Searching crystals that contain nitrogen for a target band gap

The task is to find, among 10 crystals that contain nitrogen, one with a band gap of 1.98 eV within 0.08 eV. Candidates are calculated one after another using r2SCAN in VASP. Before these calculations, all structures were relaxed using PBEsol.

The following table gives the known mean atomic mass for each candidate.

| candidate | structure | mean atomic mass (u) |
|---|---|---|
| YScAlInN4 | Pm | 41.46 |
| TiNb4VN6 | P3m1 | 46.21 |
| Ga3InN4 | P-4m2 | 47.50 |
| Y2ScAl2In3N8 | Pm | 45.83 |
| Hf4CN3 | Pm-3m | 96.00 |
| Ga6InSb5N2 | R3m | 83.57 |
| Y3AlGaN5 | Cm | 43.35 |
| Nb2CN | Pmm2 | 52.96 |
| YAl2InN4 | P2/m | 39.21 |
| NbMoN2 | P3m1 | 54.22 |

In earlier results for crystals that contain nitrogen, crystals with a higher mean atomic mass have usually had a smaller band gap. The search makes use of this trend.

1. Our first candidate, Nb2CN, gives 0.00 eV.
2. To bring the value up, we pick a crystal with a lower mean atomic mass: YAl2InN4, at 39.21 u. This gives 2.01 eV.

That matches the target of 1.98 eV within the tolerance, and the search is complete after two runs.